**Tuning the density of LiAl (Fd-3m) by biaxial strain in the (111) plane**

For LiAl (Fd-3m) I looked for the biaxial strain in the (111) plane that gives a density of 1.82 g/cm³, accepting a deviation of up to 0.01 g/cm³. The calculations were done with PBEsol in VASP. Runs are available only at -2, -1, 0, +1 and +2 %.

A first calculation at 0 % yields 1.78 g/cm³.

It is known that stretching a crystal usually lowers its density. The value I have is too low, so I stepped to -1 % on the appropriate side and obtained 1.82 g/cm³.

That is within tolerance, so I stopped there.